Searching crystals of space group Pnma for a given volume per atom

Which of 14 crystals of space group Pnma has a volume per atom of 32.25 Å³, within 0.50 Å³? I calculate the volume per atom with PBE+D3(BJ) in VASP, one candidate at a time. The following list shows the mean atomic mass of all candidates, which is available before the search begins.

| candidate | mean atomic mass (u) |
|---|---|
| BiSbS3 | 85.38 |
| AsSI | 77.96 |
| K2Te3 | 92.20 |
| SbAsSe3 | 86.72 |
| P2Se3 | 59.77 |
| SbBrO | 72.55 |
| Sb2Se2S | 86.70 |
| YCuS2 | 54.14 |
| BiSbSe3 | 113.53 |
| BiSeI | 138.28 |
| SbOF | 52.25 |
| BiSeBr | 122.62 |
| Bi2Te3 | 160.15 |
| GaSbSe3 | 85.68 |

For crystals of space group Pnma, earlier results suggest that the volume per atom is mostly larger where the mean atomic mass is higher. I let this guide the search.

The first candidate is BiSbS3. Its volume per atom comes out as 23.86 Å³. Since the value is too low, I choose a crystal with a higher mean atomic mass, namely BiSeI at 138.28 u. Its result is 31.91 Å³. This candidate is the one I wanted, found after two runs.